Calculations with PBEsol in VASP 6.6.1 are used to determine the biaxial strain in the (11-20) plane at which the band gap of SiGe (R-3m) equals 0.283 eV, within a tolerance of 0.006 eV. The setup permits calculations at -1.5, -1, -0.5 and 0 %, and no other values can be chosen.

A first calculation is made at 0 %. The result is 0.324 eV. An initial value above the target, obtained at the limit of the range, left settings on only one side to try. Next was -0.5 %: 0.315 eV.

The last step went in the right direction but not far enough, so the next run is made further on, at -1 %. It gives 0.284 eV. The result falls within the tolerance, and the search stops after three runs.